### A crystal with a chosen in-plane Young's modulus among single layers

The goal here is to find, among 15 single layers, one with an in-plane Young's modulus of 117 N/m, within 4 N/m. Candidates were calculated one after another with PET-MAD-S 1.6 in UPET.

Below, each candidate is listed with its mean nearest-neighbour distance as found in earlier calculations.

| candidate | mean nearest-neighbour distance (Å) |
|---|---|
| SiC | 1.786 |
| Sn4BrN4Cl3 | 2.281 |
| CdF2 | 2.250 |
| ZnCl2 | 2.464 |
| AgSbBr4 | 2.820 |
| CdBr2 | 2.790 |
| Sc2Te3 | 2.886 |
| Mo3Se2S4 | 2.435 |
| CdI2 | 3.006 |
| WSeS | 2.455 |
| WSe2 | 2.535 |
| SnBi2Te4 | 3.106 |
| CdCl2 | 2.647 |
| NbSnS4 | 2.497 |
| Ga2TeSe | 2.506 |

Earlier results for single layers show that those with a larger mean nearest-neighbour distance mostly have a lower in-plane Young's modulus. This guides the choice of the next candidate.

The first candidate is Ga2TeSe, whose in-plane Young's modulus comes out at 63 N/m.

Since the value is too low, the next candidate should have a smaller mean nearest-neighbour distance. That is Sn4BrN4Cl3, at 2.281 Å, and it yields 132 N/m.

That is too high, so a crystal with a larger mean nearest-neighbour distance comes next: Mo3Se2S4, with a mean nearest-neighbour distance of 2.435 Å. It gives 115 N/m.

The search is finished: this is the crystal that was sought, found after three runs.